### Screening crystals of the Cu3Au type by elastic constant C44

Of 13 crystals of the Cu3Au type, we looked for one with an elastic constant C44 of 36 GPa to within 7 GPa, calculating the elastic constant C44 with PET-OMAD-S in UPET for one candidate at a time.

Values of mean nearest-neighbour distance for all candidates were already available from earlier calculations:

| candidate | mean nearest-neighbour distance (Å) |
|---|---|
| LuMg3 | 3.2294 |
| HgPd3 | 2.8079 |
| AgMo3 | 2.7906 |
| LaPd3 | 2.9196 |
| TaCo3 | 2.5372 |
| TaZn3 | 2.7342 |
| ScAl3 | 2.8784 |
| TaAg3 | 2.8844 |
| Li3As | 2.7491 |
| TaIr3 | 2.7452 |
| Mg3Hg | 3.0842 |
| Pt3Ge | 2.7654 |
| CuMo3 | 2.7229 |

Earlier results for crystals of the Cu3Au type showed that those with a larger mean nearest-neighbour distance mostly had a lower elastic constant C44, and this guided the choice. The elastic constant C44 of LaPd3, the first candidate, was 184 GPa. This was too high, so the next candidate had a larger mean nearest-neighbour distance: LuMg3, at 3.2294 Å. It gave 35 GPa. With this result the crystal was identified, and the search was complete.